Which of 13 crystals of space group P1 has a band gap of 1.9 eV, within 0.2 eV? The band gap is calculated with HSE06@PBE in GPAW for one candidate at a time. The calculations use structures relaxed earlier with PBEsol. Candidates and their known mean atomic mass:

<table>
<tr><th>candidate</th><th>mean atomic mass (u)</th></tr>
<tr><td>Ba3SrSn4O8</td><td>69</td></tr>
<tr><td>Li3Mg2AgC4O12</td><td>19</td></tr>
<tr><td>GeSnBi2Te5</td><td>139</td></tr>
<tr><td>ZrHfSiO6</td><td>44</td></tr>
<tr><td>Na2Ga2SiGe3O12</td><td>31</td></tr>
<tr><td>Mg4Te2SeS</td><td>58</td></tr>
<tr><td>Mg3ZnHg2Se6</td><td>84</td></tr>
<tr><td>Li4C2S5O</td><td>19</td></tr>
<tr><td>Mg6Zn4CdHgO12</td><td>38</td></tr>
<tr><td>In2Se2S</td><td>84</td></tr>
<tr><td>SiGeSnO6</td><td>35</td></tr>
<tr><td>Zn5TeSeS3</td><td>63</td></tr>
<tr><td>Ga3In2AsN4</td><td>57</td></tr>
</table>

Among crystals of space group P1, a higher mean atomic mass mostly goes with a smaller band gap, according to earlier results. The search uses this.

The search begins with Na2Ga2SiGe3O12, which gives 5.0 eV. A candidate with a higher mean atomic mass should bring the value down. The next one is Mg3ZnHg2Se6, whose mean atomic mass is 84 u, and it gives 1.9 eV. This crystal matches the target of 1.9 eV. The search ends after two runs.